### Tuning the band gap of AlGaO3 (C2/m) by biaxial strain in the (001) plane

I wanted to find the biaxial strain in the (001) plane at which AlGaO3 (C2/m) had a band gap of 3.70 eV, to within 0.01 eV, and ran vdW-DF2 calculations in SIESTA to find it. I used structures that had been relaxed beforehand with PBEsol. Only the settings -3, -2, -1 and 0 % were available for runs, so I could not check anything in between.

I started at 0 %, which gave 3.48 eV.
The result from the first run, made at an end setting, was too low. Because no setting existed past that end, the search could only continue in one direction, and −2 % gave 3.70 eV.
With that run inside the tolerance, the search was complete after two runs.